This search looks among 9 crystals of four elements for one whose shear modulus equals 52 GPa, within 3 GPa. Candidates are calculated one after the other with PET-OMat-S in UPET.

The table below lists the mean nearest-neighbour distance of each candidate, taken from earlier calculations.

| candidate | mean nearest-neighbour distance (Å) |
|---|---|
| ZrMoCN (P3m1) | 2.203 |
| TaCoRuMo (Pmmm) | 2.699 |
| BaTiH2S2 (Pmm2) | 2.199 |
| AlGa2SbAs2 (Imm2) | 2.536 |
| Hf3Nb3SnSb (R3) | 2.798 |
| Li2CdGeTe4 (I-42m) | 2.692 |
| Ta3VCr2C6 (P3) | 2.013 |
| Al2GaSbP2 (Cm) | 2.431 |
| Ge5TeSe2S2 (R-3m) | 2.801 |

The choice of candidates is guided by earlier results for crystals of four elements: there, a larger mean nearest-neighbour distance mostly comes with a lower shear modulus.

Starting with TaCoRuMo, the calculated shear modulus is 71 GPa. The last result exceeds the target, so Ge5TeSe2S2 is calculated next, with a larger mean nearest-neighbour distance of 2.801 Å. It gives 27 GPa. The result is below the target. The search therefore moves to a crystal with a smaller mean nearest-neighbour distance, Hf3Nb3SnSb (2.798 Å), which gives 38 GPa. With the results at hand and the rule that steered the search, a suitable crystal would have a mean nearest-neighbour distance somewhere between 2.699 Å and 2.798 Å. Among the candidates not yet tried, none lies in that range, and the search is closed after three runs. For reference, the closest value found was 38 GPa, obtained for Hf3Nb3SnSb.